Which of the crystals of space group Immm that contain copper has the wanted density

Which of these 13 crystals of space group Immm that contain copper has a density of 8.099 g/cm³, within 0.300 g/cm³? To find out, we calculate the density candidate by candidate, with r2SCAN in the unnamed plane-wave code. For every candidate the mean atomic mass is known in advance, as listed below.

```
candidate,mean atomic mass (u)
CuPb2O3,87.66
NaLiCu2S2,36.86
Nb2CuSi2,61.11
NiCu2,61.93
Li2CuO2,21.88
BaSrCu6O8,45.89
NaLiCu2Se2,52.49
NbCu2,73.33
Cu2Ru,76.05
Cu2Rh,76.67
VCu2,59.34
NaLiCu2O2,31.50
Ca2CuO3,31.95
```

Among crystals of space group Immm that contain copper, a higher mean atomic mass has mostly gone together with a higher density in earlier results. This helps us decide which candidate to try next.

We start the search with NiCu2 and obtain 9.323 g/cm³. The result is above the target. We therefore choose a candidate with a lower mean atomic mass, namely NaLiCu2Se2 at 52.49 u, and obtain 3.387 g/cm³. A linear estimate gives a mean atomic mass of about 59.98 u. Among the remaining candidates, VCu2 comes closest at 59.34 u. It gives 8.239 g/cm³. This is close enough to the target, so we have found the crystal in question.